Searching among films that contain sulfur for a crystal with a chosen ionisation energy

The aim is to find which of 9 films that contain sulfur has an ionisation energy of 6.2 eV, within 0.1 eV, calculating one candidate at a time with PBEsol in VASP 6.6.1. Each candidate's band gap, taken from earlier calculations, appears in the following table.

| candidate | crystal structure | film | band gap (eV) |
|---|---|---|---|
| Cs2RbKS6(010) | Cm | 15.3 Å | 1.4 |
| Cd2TeS(11-20) | P3m1 | 6.5 Å | 1.8 |
| Cd3TeSeS(010) | Cm | 6.5 Å | 1.6 |
| PbS(001) | rock salt | 11.7 Å | 1.1 |
| GaInSeS(100) | Pmn2_1 | 5.8 Å | 0.6 |
| NaBiS2(11-20) | R-3m | 16.1 Å | 1.5 |
| Zn2TeS(10-10) | – | 7 Å, S at the surface | 1.8 |
| MgZn2HgS4(11-20) | P3m1 | 3.9 Å | 2.4 |
| Hg5Se4S(11-20) | R3m | 6.5 Å | 0.7 |

For films that contain sulfur, earlier results indicate that ionisation energy is mostly higher where band gap is larger. The search uses this to pick candidates.

The search begins with Hg5Se4S(11-20), which gives 5.3 eV. Too low. Next is NaBiS2(11-20), whose band gap of 1.5 eV is larger, with a result of 4.8 eV. This moved away from the target. Clearly band gap is not the only factor, as NaBiS2(11-20) shows, and the search continues. Since the result is too low, MgZn2HgS4(11-20) is chosen next for its larger band gap of 2.4 eV, and it gives 6.2 eV. Being within the tolerance, this crystal concludes the search.